The volume per atom of B2AsN (P-4m2) as a function of biaxial strain in the (001) plane

I sought the biaxial strain in the (001) plane at which the volume per atom of B2AsN (P-4m2) comes to 9.583 Å³ with a tolerance of 0.010 Å³, running SG4 calculations in VASP 6.6.1 at several settings. Calculations are available only at the following settings: 0, +0.5, +1 and +1.5 %.

At 0 %, the starting point, the result is 9.365 Å³. The search has so far produced a value that is too low. As stretching a crystal usually gives it more volume, the setting to try next is +1 %. Its result is 9.507 Å³. A linear estimate from the last two results places the target near +1.54 %. I therefore ran at +1.5 %, the closest setting available, which gives 9.577 Å³. With this result inside the tolerance, no further runs are needed. The search took three runs.